## Candidates from crystals of space group I-4m2 with a target transverse speed of sound

One candidate at a time, the transverse speed of sound of 10 crystals of space group I-4m2 is calculated with MACE-MPA-0 in MACE 0.3.16 until one comes to 1.361 km/s, within 0.100 km/s.

For all candidates, the mean atomic mass is known beforehand:

| candidate | mean atomic mass (u) |
|---|---|
| Zr2SiSnO8 | 38.1 |
| ScTaSi2O8 | 34.2 |
| Hg3Te2S | 148.2 |
| YNbSi2O8 | 30.5 |
| LaTaSi2O8 | 42.0 |
| LaFePtSi2 | 89.2 |
| AlIn2Sb2P | 88.5 |
| Ge5Sn2Pb3 | 122.2 |
| YTaSi2O8 | 37.8 |
| HfTiSiGeO8 | 37.9 |

Trend from earlier results, limited to crystals of space group I-4m2: higher mean atomic mass, mostly lower transverse speed of sound. Candidates are picked accordingly. For Zr2SiSnO8, the first candidate, the transverse speed of sound comes out as 3.541 km/s. This is too high, so the next candidate has a higher mean atomic mass: Ge5Sn2Pb3, with 122.2 u. It gives 1.438 km/s. This meets the target: Ge5Sn2Pb3, with 1.438 km/s.